**Searching films with (110) faces for a target ionisation energy**

We screened 11 films with (110) faces for an ionisation energy of 6.01 eV, within 0.10 eV, by calculating one candidate at a time with PBE in CP2K 2026.2. The band gap of each candidate, known from earlier calculations, is listed below.

```
candidate       crystal structure                     film  band gap (eV)
AlSb(110)             zinc blende                   13.2 Å            0.8
SrTe(110)               rock salt                    9.4 Å            1.5
BP(110)               zinc blende                   14.4 Å            0.5
Al3PN2(110)                Cmc2_1                    5.0 Å            2.0
ZnGeP2(110)                 I-42d                    5.8 Å            0.4
CaZn2CdO4(110)                  –   9 Å, Ca at the surface            0.2
MgHfN2(110)                 I-42d                    3.4 Å            1.3
LaTaO4(110)                  C2/m                    7.7 Å            4.2
SiO2(110)                  rutile                    6.0 Å            4.0
InAs(110)                       –  13 Å, As at the surface            0.5
NbNO(110)                  I4_1md                    7.0 Å            1.8
```

For films with (110) faces, earlier results indicated that the ionisation energy was mostly higher when the band gap was larger. The choice of candidates followed this trend.

The search started with AlSb(110) and obtained 4.93 eV. The result fell short of the target, so a candidate with a larger band gap was calculated next. For Al3PN2(110), with 2.0 eV, the result was 6.01 eV. The search among crystals ended here, as this candidate matched the target within the tolerance.